# Finding the pressure that gives WC (WC type) a chosen lattice parameter a

We want to find the pressure at which WC (WC type) has a lattice parameter a of 2.9223 Å, give or take 0.0020 Å. To do so, we run calculations with PBE in Quantum ESPRESSO. Only the following settings can be computed: 0, 4, 8 and 12 GPa.

The first run, at 8 GPa, gives 2.9012 Å. With the current result too low, physics offers a clear hint: pressure usually shortens the lattice parameters. Following that hint, the search moves to 4 GPa, which gives 2.9114 Å.

Following a straight line through the latest two runs leads to roughly −0.3 GPa. At 0 GPa, the closest setting, the value is 2.9222 Å. This result is within the tolerance, which brings the search to an end.

The table below lists every run described above, in the order in which it was carried out.

```
pressure (GPa)   a (Å)
8               2.9012
4               2.9114
0               2.9222
```